### Reaching a chosen minimum direct gap in HgPI2N (Amm2) by adjusting the pressure

The target is a minimum direct gap of 1.24 eV (within 0.02 eV) for HgPI2N (Amm2). Calculations with optB88-vdW in CP2K locate the required pressure. We considered exclusively the values 0, 1, 2, 3 and 4 GPa.

Starting from 2 GPa, the result is 0.99 eV. The value falls short of the target. Since a single run gives no direction, we try 3 GPa next, obtaining 0.87 eV. A straight line through the last two runs reaches the target near -0.1 GPa. The nearest available setting, 0 GPa, gives 1.25 eV. This value is within the tolerance, and the search stops here after three runs.